# Minimum direct gap of BaSn2PbO6 (Pmm2) as a function of pressure

For BaSn2PbO6 (Pmm2), the pressure is varied until the minimum direct gap reaches 3.9 eV, within 0.1 eV. Each value comes from HSE06@PBE in GPAW. Structure relaxation was done earlier, with PBE. The calculations can be run at 0, 4, 8 and 16 GPa and at no other settings.

A first run at 0 GPa yields 2.9 eV. 4 GPa is tried next and gives 3.3 eV. It was the only direction left, because the first run used an extreme setting and its value was too low. From a linear estimate the target lies at about 10.0 GPa. Running at the nearest setting, 8 GPa, yields 3.7 eV. Still short of the target, so we continue in the same direction to 16 GPa and get 4.3 eV. The closest result is 3.7 eV for 8 GPa, which is still outside the tolerance. Its neighbour setting gives a result on the other side of 3.9 eV, so the target lies between 8 GPa and 16 GPa. A straight line through both results crosses the target at about 10.7 GPa.

For reference, the runs described above are listed here in order of execution.

| pressure (GPa) | minimum direct gap (eV) |
|---|---|
| 0 | 2.9 |
| 4 | 3.3 |
| 8 | 3.7 |
| 16 | 4.3 |